I want to know at which uniaxial strain along x the energy above the undeformed crystal of ZnO (wurtzite) comes to 7.1 meV/atom, within 0.3 meV/atom. To find out, I run LDA calculations in the unnamed code. The settings at which I am able to carry out runs are -3, -2.4, -1.8, -1.2 and -0.6 %.

My first run is at -1.8 %. The result is 2.5 meV/atom. My result is too low at this point. Since the energy rises as the crystal is deformed further, the next setting should be -3 %. It gives 7.1 meV/atom. With this I have reached 7.1 meV/atom within the tolerance, after two runs in all.